# Finding the strain along [001] under uniaxial stress at which Sr2ZrSnO6 (I4/m) reaches a target minimum direct gap

Target: a minimum direct gap of 4.13 eV ± 0.01 eV for Sr2ZrSnO6 (I4/m). Runs with LDA in GPAW vary the strain along [001] under uniaxial stress until the target is met. Structure relaxation precedes these calculations and uses PBEsol. Runs are possible only at -1.6, -0.8, 0, +0.8 and +1.6 %.

The first try uses -0.8 % and yields 4.09 eV. The value is too low. To learn which way it moves, we run at -1.6 % as well and obtain 4.13 eV. This meets the target of 4.13 eV within the tolerance, and the search stops.